The question was which of 14 crystals that contain tin had a volume per atom of 18.74 Å³, within 0.50 Å³. It was answered by PET-OMat-S calculations in UPET, one candidate after another.

The mean atomic mass was available for all candidates before the search and is shown in the following table.

```
candidate              mean atomic mass (u)
Cd3Pt3SnSb (Pm)                       145.4
AuSn2 (fluorite)                      144.8
Au3Pd3Sn2 (Pmm2)                      143.4
Si3Ge2Sn2C3 (R3m)                      50.3
BaSrSn (half-Heusler)                 114.6
SnPbO3 (P4mm)                          74.8
Si3GeSnC3 (P3m1)                       39.0
Au5Sn (R32)                           183.9
CoAg2Sn (F-43m)                        98.3
BaSn2PbO6 (Fm-3m)                      67.8
Si4GeSn2C5 (P3m1)                      40.2
Zr3Nb3SnSb (R3)                        99.1
NiAg5Sn2 (Pm)                         104.4
La2ZnAg2Sn (Pc)                       112.9
```

Earlier results for crystals that contain tin showed that those with a higher mean atomic mass mostly had a larger volume per atom. This guided the choice of candidates.

First, La2ZnAg2Sn was calculated, giving 25.40 Å³.

To bring the value down, a lower mean atomic mass was needed. SnPbO3, with a mean atomic mass of 74.8 u, came next and gave 14.31 Å³.

From the last two results, a straight line pointed to a mean atomic mass of about 90.0 u. The remaining crystal closest to this was CoAg2Sn, with 98.3 u. Its result was 17.04 Å³.

This was too low, so a crystal with a higher mean atomic mass came next: NiAg5Sn2, with a mean atomic mass of 104.4 u. It gave 18.30 Å³.

The value was within the tolerance, so this crystal was taken as the result of the search.